At which biaxial strain in the (0001) plane does the mean nearest-neighbour distance of AlGaAsN (P3m1) reach 2.0393 Å, within 0.0009 Å? This is answered here by calculations with r2SCAN in the unnamed code. The data set covers the settings -3, -2, -1 and 0 % and no others.

The search starts at −1 %, and the value there is 2.0518 Å. Because stretching a crystal usually moves its atoms apart, a result that is too high tells us which side to search on. The next run uses −2 % and gives 2.0456 Å. Drawing a straight line through the last two points gives about −3.0 % for the target. The nearest setting we can use is −3 %. It gives 2.0394 Å. The run at −3 % gives 2.0394 Å, which meets the target. In total the search needed three runs.